Which of 14 crystals of space group P2_1 has a mean nearest-neighbour distance of 2.217 Å, within 0.050 Å? The mean nearest-neighbour distance is calculated with PBEsol in VASP, one candidate at a time. The candidates and their known mean atomic mass:

| candidate | mean atomic mass (u) |
|---|---|
| MnPtSiGe | 88 |
| Al2CoIr | 76 |
| Cs2HgI4 | 139 |
| Pt2PN3 | 77 |
| SiGeN2O | 29 |
| Pd4Si3Ge | 73 |
| Na3AsSe2S2 | 46 |
| InCo2P | 66 |
| YTaO4 | 56 |
| Fe2SbAsS2 | 62 |
| Cs2HgBr4 | 112 |
| ZnTeH4N2 | 28 |
| Ge2PN3 | 36 |
| Pt2Bi3As | 182 |

The mean atomic mass serves as a guide here, since earlier results for crystals of space group P2_1 show that a higher mean atomic mass mostly comes with a larger mean nearest-neighbour distance.

YTaO4 comes first and gives 2.036 Å. The result is below the target. We move to a higher mean atomic mass and take Pd4Si3Ge (73 u), which gives 2.441 Å. Above the target. Next is Fe2SbAsS2, whose mean atomic mass is lower at 62 u, with a result of 2.256 Å. This crystal matches the target value 2.217 Å, so the search stops after three runs.